## Finding the share of Sb replaced by P that gives GaAlSb2 (Cm) the wanted lattice parameter c

The goal is a lattice parameter c of 13.1813 Å for GaAlSb2 (Cm), within 0.0800 Å. We change the share of Sb replaced by P and calculate the lattice parameter c with LDA, using SIESTA 5.4.2. The available settings are 0, 25, 50, 75 and 100 %. No other values can be used.

The first run is at 25 %. It gives 13.9089 Å. This is too high. One run does not show which way to go. So we make a second run at 0 %. It gives 14.3206 Å. We draw a straight line through the last two results. It meets the target at about 69 %. We run at 75 %, the closest setting we have, and get 13.1254 Å. This lies within the tolerance. The search took three runs.